**Screening crystals that contain cadmium by volume per atom**

We have been working through 11 crystals that contain cadmium to find one with a volume per atom of 38.362 Å³, within 0.900 Å³, by calculating the volume per atom of each candidate in turn with PBE in the unnamed plane-wave code. We started from the known mean atomic mass of all candidates, given in the table below.

```
candidate        structure  mean atomic mass (u)
BeCdS3                R-3c                 43.52
Cd2As               I4/mmm                 99.91
Cd3S5                P-3m1                 62.19
Zn5Be2CdHg4Te12         P1                116.29
Rb2Cd               P4/nmm                 94.45
ZnCd2O3              P-3m1                 56.37
Zr3CdC               Pm-3m                 79.62
CdSe                 I-43m                 95.69
CdPb3Te2             P-6m2                164.87
CdSnO2               P-3m1                 65.78
InCd3O                P4mm                 93.61
```

Among crystals that contain cadmium, a higher mean atomic mass has generally gone together with a larger volume per atom in earlier results, so the search was steered accordingly.

1. Our starting point was InCd3O, for which the calculation gave 29.642 Å³.
2. This is too low, so we turned next to a crystal with a higher mean atomic mass, namely Zn5Be2CdHg4Te12, whose mean atomic mass is 116.29 u. It gave 30.886 Å³.
3. Since the value lay below the target, the next candidate was CdPb3Te2, which has a higher mean atomic mass of 164.87 u, and its calculation returned 38.232 Å³.

The search therefore stopped with this crystal as the one being looked for.